## Tuning the lattice parameter c of CuSiO3 (Pmn2_1): a search over pressure

To find the pressure giving CuSiO3 (Pmn2_1) a lattice parameter c of 9.4713 Å (tolerance 0.0030 Å), a series of r2SCAN+D4 calculations was carried out in the unnamed code. Runs can be carried out at 0, 0.5, 1, 1.5 and 2 GPa, and nowhere in between.

Starting at 0 GPa, the result is 9.4964 Å.

At this stage the result is too high. It is known that pressure usually shortens the lattice parameters, so the search moved to 1 GPa, which gave 9.4487 Å.

A linear estimate from the last two runs puts the target at roughly 0.53 GPa. The closest setting available is 0.5 GPa, and it gives 9.4703 Å.

That is close enough to the target of 9.4713 Å, and the search stops after three runs.